**Selection from crystals that contain sodium by formation energy**

Among 10 crystals that contain sodium, the aim is a formation energy of -0.5381 eV/atom (tolerance 0.1000 eV/atom). Candidates are calculated one by one using LDA in Quantum ESPRESSO. Previous calculations provide the following values of volume per atom for the candidates:

| candidate | structure | volume per atom (Å³) |
|---|---|---|
| NaBrF | I4/mmm | 17.85 |
| Na2SeO | P6_3mc | 17.44 |
| CsNa2 | P6_3/mmc | 48.51 |
| NaLiTaNbO6 | R3 | 10.94 |
| KNaNbSbO6 | F-43m | 12.10 |
| Na2Hg2SeC | P-6m2 | 20.77 |
| NaGaTe2 | I4/mcm | 26.53 |
| Na4TaNb3O12 | Im-3m | 12.02 |
| NaLiZn3Te4 | F-43m | 26.50 |
| Na2MoO4 | spinel | 12.70 |

The choice of the next candidate follows a trend seen in earlier results for crystals that contain sodium: a larger volume per atom mostly accompanies a higher formation energy.

Starting with NaBrF, we obtain a formation energy of -1.9292 eV/atom. Too low: the next candidate needs a larger volume per atom. NaGaTe2, at 26.53 Å³, yields -0.5664 eV/atom. The search concludes with this crystal, which matches the target.